## Screening crystals that contain tantalum for a crystal with a given density of states near the Fermi level

We screen 12 crystals that contain tantalum for a density of states near the Fermi level of 1.653 states/eV per atom, allowing 0.030 states/eV per atom, with sequential PBEsol calculations in GPAW 26.7.0. All calculations use structures that we first relax with PBE. The candidates and their known mean atomic mass are as follows.

| candidate | structure | mean atomic mass (u) |
|---|---|---|
| Ta2V3Mo3 | Pmm2 | 100.3 |
| TaB | rock salt | 95.9 |
| TaSi2Ge2C | P3m1 | 65.7 |
| TiTa2NbRu4 | Cmmm | 113.4 |
| ZrTaMn | Imma | 109.0 |
| TaC | rock salt | 96.5 |
| Ba2TaRuO6 | P4/mmm | 65.3 |
| TiTa3 | Cmmm | 147.7 |
| TiTaCo2 | P4/mmm | 86.7 |
| TaAl3 | I4/mmm | 65.5 |
| TaN | wurtzite | 97.5 |
| TaNb2C3 | P-3m1 | 67.1 |

For crystals that contain tantalum, a higher mean atomic mass mostly goes with a higher density of states near the Fermi level in earlier results. We use this trend to choose the next candidate.

Our first calculation, for TaNb2C3, gives 0.343 states/eV per atom. Since the result is too low, the next candidate has a higher mean atomic mass. TiTa3 (147.7 u) gives 1.653 states/eV per atom. This crystal fulfils the criterion, which concludes the search.